## Finding the pressure that gives ZrNbV2Si4 (Pmm2) the right mean nearest-neighbour distance

The aim here is to find the pressure at which the mean nearest-neighbour distance of ZrNbV2Si4 (Pmm2) reaches 2.492 Å, within 0.002 Å. Calculations with MACE-MPA-0 in MACE provide the answer. Runs are available at 0, 4, 8 and 12 GPa and at no other settings.

The search begins at 0 GPa, where the result is 2.529 Å.

It is known that pressure usually brings the atoms closer together. Since the value found so far is too high, the search shifts accordingly to 8 GPa, where the result is 2.493 Å.

That is within the tolerance, so the search ends there, after two runs.